The target is a band gap of 3.3 eV, within 0.2 eV, among 15 crystals with the wurtzite structure. Calculations with LDA (VWN) in FLEUR were done for one candidate at a time. All structures had first been relaxed with PBEsol, and these relaxed structures were then used for the calculations. Below is a table of the candidates with their mean atomic mass, which is already known.

```
candidate  mean atomic mass (u)
BN                         12.4
SnC                        65.4
GeC                        42.3
BiP                       120.0
MgS                        28.2
InAs                       94.9
GaP                        50.3
LiF                        13.0
ZnS                        48.7
MgO                        20.2
CdO                        64.2
SiGe                       50.4
GePb                      139.9
GaN                        41.9
AlAs                       51.0
```

The choice of candidates was guided by earlier results for crystals with the wurtzite structure, in which a higher mean atomic mass is mostly accompanied by a smaller band gap. The first candidate is SnC, and its band gap comes out as 1.0 eV. The value is below the target, so the next candidate has a lower mean atomic mass. This is MgS (28.2 u), which gives 3.2 eV. This is within the tolerance, so this crystal is the one that was being looked for.